Searching crystals that contain tin for a target effective hole mass

Which of 10 crystals that contain tin has an effective hole mass of 0.8 mₑ, within 0.1 mₑ? The effective hole mass is calculated with r2SCAN+rVV10 in the unnamed code, one candidate at a time.

From earlier calculations, the candidates have the following band gaps:

| candidate | structure | band gap (eV) |
|---|---|---|
| SiGe3Sn4O16 | Immm | 2.12 |
| TiSnPb2O6 | Fm-3m | 3.10 |
| ZrTiSnPbO6 | R3m | 2.29 |
| ZnSnO2 | P4/nmm | 1.45 |
| MgSnS2 | P4/nmm | 0.74 |
| HgSnPb4Se6 | P-3m1 | 0.42 |
| GeSnO3 | R32 | 0.55 |
| Ge2Sn2Se3S | Pm | 1.02 |
| SnBiSbTe4 | C2/m | 0.54 |
| Ti3SnPb2O9 | P-3m1 | 1.59 |

The choice of candidate rests on a trend from earlier results for crystals that contain tin. Those with a larger band gap mostly show a larger effective hole mass. We start with Ti3SnPb2O9 and obtain 0.4 mₑ. Too low, so we move to a larger band gap. For ZrTiSnPbO6, with 2.29 eV, the result is 0.8 mₑ. This is the crystal sought. It was found after two runs.